## Target maximum zone-centre phonon frequency without LO shift among crystals of three elements

Among 10 crystals of three elements, I search for a maximum zone-centre phonon frequency without LO shift of 563.9 cm⁻¹ within 10.0 cm⁻¹, using LDA in Quantum ESPRESSO for one candidate after another. The volume per atom of each candidate is known from earlier calculations and is listed below.

```
candidate          volume per atom (Å³)
Li2CuAs (Heusler)                12.387
MgNi3Si (Pm-3m)                  14.046
K3ClO (Pm-3m)                    24.669
HfInPd2 (Heusler)                16.700
HfSiO4 (I-4m2)                   10.830
MgHgS2 (R3m)                     23.207
ScInN2 (P4/mmm)                  11.577
AlRu2Mo (Heusler)                13.619
ZrVN2 (R-3m)                      9.895
LaScO3 (P3m1)                    13.151
```

I chose candidates with this in mind: among crystals of three elements, earlier results show that the maximum zone-centre phonon frequency without LO shift is mostly lower where the volume per atom is larger.

For HfSiO4, the first candidate, I get 826.5 cm⁻¹.

The result is too high. I move to a larger volume per atom and try MgNi3Si (14.046 Å³), which gives 566.2 cm⁻¹.

So this crystal is the one I was looking for, found after two runs.